The search covers 10 crystals that contain magnesium for an effective electron mass of 0.69 mₑ, within 0.02 mₑ. Each candidate is run separately with PBE in GPAW 26.7.0. The geometries used here were relaxed with PBEsol beforehand. Earlier calculations give the minimum direct gap of each candidate:

| candidate | structure | minimum direct gap (eV) |
|---|---|---|
| MgCd3Se2S2 | Cmm2 | 1.29 |
| MgZn2Te3 | P-4m2 | 1.58 |
| MgSc2Ga2CdO8 | Pm | 2.56 |
| K2MgH2F2 | I4/mmm | 4.86 |
| MgZn4CdO6 | P3m1 | 0.38 |
| MgZn2CdSe4 | Pm | 1.32 |
| Mg3ZnSe4 | P3m1 | 1.99 |
| Mg4TeSe2S | P3m1 | 1.68 |
| Mg2ZrTiO6 | P4mm | 3.20 |
| Mg3Zn2CdSe6 | P31m | 1.59 |

Among crystals that contain magnesium, those whose minimum direct gap is larger have mostly shown a larger effective electron mass in earlier results. The search uses this as a guide. The search starts with MgZn4CdO6, which gives 0.17 mₑ. To go up, the next choice is MgSc2Ga2CdO8, whose minimum direct gap of 2.56 eV is larger. It gives 0.37 mₑ. The result is too low. Next comes K2MgH2F2, whose minimum direct gap is larger (4.86 eV). It gives 0.70 mₑ. This crystal fits the target, so the search stops here.